## Searching crystals that contain indium for a target volume per atom

We search 15 crystals that contain indium for one with a volume per atom of 22.38 Å³, within 0.70 Å³, computing candidates one by one with r2SCAN+D3(BJ) in GPAW 26.7.0.

For guidance, the known mean atomic mass of every candidate is listed here.

| candidate | structure | mean atomic mass (u) |
|---|---|---|
| GaInTeSe2 | P3m1 | 94 |
| GaInSeS | P6_3mc | 74 |
| Al3InAs2P2 | P3m1 | 51 |
| InB5N6 | P-62m | 21 |
| InAs | zinc blende | 95 |
| In2SeS | P-6m2 | 85 |
| Ga4In4Se7S | P3m1 | 83 |
| In8Te3Se3S2 | Pm | 100 |
| Ga2In2Se3S | Cm | 80 |
| Ga2In6Te3Se5 | Pm | 100 |
| GaInBP3 | P3m1 | 48 |
| In2BiAs | P-4m2 | 128 |
| In3AsP2 | P3m1 | 80 |
| InB5P2N4 | Amm2 | 24 |
| GaIn3Se4 | P3m1 | 91 |

For crystals that contain indium, earlier results mostly pair a higher mean atomic mass with a larger volume per atom. Candidates are picked with this in mind.

The first candidate is GaInTeSe2, with a volume per atom of 25.25 Å³. With the result too high, we turn to Ga2In2Se3S, which has a lower mean atomic mass (80 u). Result: 26.07 Å³. This run on Ga2In2Se3S went the wrong way, showing that mean atomic mass is not the only factor. We continue the search. With the result too high, we turn to GaInSeS, which has a lower mean atomic mass (74 u). Result: 25.39 Å³. The value lies above the target. Next is Al3InAs2P2, whose mean atomic mass of 51 u is lower, and it gives 22.65 Å³. That matches the target of 22.38 Å³, and the search among crystals stops here.